Consider 11 crystals of four elements. Using PBEsol in the unnamed code, we calculate the minimum optical phonon frequency candidate by candidate until one reaches 95.1 cm⁻¹ within 3.0 cm⁻¹.

The table below lists, for each candidate, the bulk modulus obtained in earlier calculations.

```
candidate            bulk modulus (GPa)
ZrHfGe2O8 (I-4)                  227.27
CsRbPb2Cl6 (Pmn2_1)               17.16
AlGa3InSb5 (R3m)                  49.45
Ta2NbSiC4 (P3m1)                 213.11
GaIn3SbAs3 (Amm2)                 52.59
ZnCdSeS (Pmm2)                    63.26
TaWMo2N2 (P4mm)                  337.80
PbSbS2Br (C2/m)                   32.22
Hg3TeSeS (Imm2)                   50.18
Mg2Zn2CdTe5 (I-4m2)               42.16
CdHg2Se2S (Cmc2_1)                54.10
```

For crystals of four elements, earlier results indicate that bulk modulus and minimum optical phonon frequency mostly rise together: those with a higher bulk modulus tend to have a higher minimum optical phonon frequency. We let this steer the search.

First we calculate AlGa3InSb5 and obtain a minimum optical phonon frequency of 28.8 cm⁻¹. Since the result is too low, we choose Ta2NbSiC4, whose bulk modulus of 213.11 GPa is higher. The calculation gives 66.5 cm⁻¹. From a linear estimate through the last two results, the target should lie at a bulk modulus near 337.27 GPa. Of the candidates still open, TaWMo2N2 at 337.80 GPa is nearest. It gives 96.2 cm⁻¹. This crystal is therefore the one we were looking for.